We have 15 crystals of space group C2/m and want one with a formation energy of -2.14 eV/atom, give or take 0.07 eV/atom. Each candidate gets its own MACE-MPA-0+D3(BJ) calculation in MACE 0.3.16.

The mean atomic mass of every candidate is already known, as the table below lists.

```
candidate   mean atomic mass (u)
K2LaYTe4                     102
YSc4InN6                      39
YSc2N3                        37
W2TeSe3                      122
Sc3GaIn2N6                    43
HfTiSn2S8                     60
ScInCu2O4                     44
InSb2Se4Br                    94
GeP                           52
GaCuCl4                       46
Y3InN4                        55
Al2Ga2GeO8                    30
NbCl4                         47
Bi2IBr                       156
CaMg2Hg3O6                    66
```

Among crystals of space group C2/m, a higher mean atomic mass mostly goes with a higher formation energy, according to earlier results. The search uses this to pick its next candidate.

1. The search starts with InSb2Se4Br. Its formation energy is -0.50 eV/atom.
2. Since the value lies above the target, we choose YSc2N3 for its lower mean atomic mass, 37 u. Its result is -1.99 eV/atom.
3. A straight line through the last two results puts the target at a mean atomic mass of about 31 u. Of the remaining candidates, Al2Ga2GeO8 comes nearest with 30 u, and it gives -2.49 eV/atom.

For a crystal that meets the target of -2.14 eV/atom, the results and the search rule call for a mean atomic mass from 30 u to 37 u. That is where the search stops, because no untried candidate falls in the range. The closest value so far, -1.99 eV/atom, belongs to YSc2N3.